**Setting the Fermi velocity of Sc2AsTe (R-3m) by adjusting the strain along [11-20] under uniaxial stress**

This search targets a Fermi velocity of 4.54 ×10⁵ m/s (within 0.01 ×10⁵ m/s) for Sc2AsTe (R-3m) by varying the strain along [11-20] under uniaxial stress. All runs use r2SCAN in VASP. Calculations were feasible at 0, +1, +2 and +3 % and at no other setting.

My first run, at 0 %, gives 4.67 ×10⁵ m/s.

I began at an extreme of the setting range and obtained a value above the target. That left settings on one side only, and I continued with +1 %, which yielded 4.61 ×10⁵ m/s.

From a linear estimate based on the last two runs, I expect the target near +2.2 %. I run the closest available setting, +2 %, and obtain 4.53 ×10⁵ m/s.

This is close enough to 4.54 ×10⁵ m/s to meet the tolerance, and I stopped there.